Among 10 sheets that contain bismuth, the search looks for one with an ionisation energy of 5.407 eV (within 0.060 eV). Each candidate is calculated separately with PBE+D3 in Quantum ESPRESSO 7.5. The crystal structures had been relaxed with PBE+D3(BJ) before these calculations were made. Listed below is the band gap for each candidate, known from calculations carried out earlier.

| candidate | form | band gap (eV) |
|---|---|---|
| Bi3SbTe6 | single layer | 0.94 |
| BiSbTe3 | 2 layers | 0.46 |
| BiSbTeSe2 | 3 layers | 0.49 |
| BiSbI6 | 2 layers | 2.21 |
| Bi2Se3 | single layer | 0.95 |
| BiSbTe2Se | 2 layers | 0.43 |
| Bi2Te2Se | 3 layers | 0.39 |
| Bi2Te3 | 2 layers | 0.57 |
| BiI3 | 2 layers | 2.45 |
| LiBiCl4 | 2 layers | 2.88 |

The choice of candidates is guided by earlier results for sheets that contain bismuth. In these, a larger band gap has mostly come with a higher ionisation energy. The search begins with Bi2Te3, which gives 4.972 eV. Too low, so the next choice is Bi2Se3, whose band gap is larger (0.95 eV). The result is 5.945 eV. A linear estimate from the last two results places the target near a band gap of 0.74 eV. The closest remaining candidate is Bi3SbTe6, at 0.94 eV. It gives 5.217 eV. This search did not find a matching crystal in three runs. Its results, read together with the search rule, place the wanted band gap between 0.94 eV and 0.95 eV. No untried candidate has a band gap within those bounds. The closest value obtained was 5.217 eV, for Bi3SbTe6.